The search concerns 12 crystals that contain lead. The aim is to find one with an elastic constant C11 of 245.5 GPa ± 8.0 GPa, calculating the candidates one at a time with WC in SIESTA. Earlier calculations provide the following mean nearest-neighbour distance for the candidates.

```
candidate  structure  mean nearest-neighbour distance (Å)
Cd3PbTe4       P-43m                               2.8545
BaCa2PbS      P4/mmm                               2.9523
CaPbF4          R-3m                               2.3790
Pb3Te2S        P-3m1                               3.1135
TiZn2PbO6         R3                               1.9726
Zn3PbTe4       P-43m                               2.7150
TiPb2O4       I4/mmm                               2.1281
Sr2ZrPbO6     P4/mmm                               2.2478
ZnPbS2          R-3m                               2.6579
ZnPbTeSe        P3m1                               2.6640
BaPbF6          R-3m                               2.1958
CdPb2Te3       P-3m1                               3.1237
```

The choice is guided by earlier results for crystals that contain lead. In these, a larger mean nearest-neighbour distance mostly accompanies a lower elastic constant C11. For the first candidate, CaPbF4, the calculated elastic constant C11 is 114.9 GPa. To raise the value, a candidate with a smaller mean nearest-neighbour distance is taken: TiZn2PbO6, at 1.9726 Å. The result is 289.0 GPa. By a linear estimate from the last two results, the target corresponds to a mean nearest-neighbour distance near 2.0741 Å. TiPb2O4, with 2.1281 Å, is the closest remaining candidate and gives 240.8 GPa. The target was 245.5 GPa. This crystal meets it within the tolerance, so the search stops here.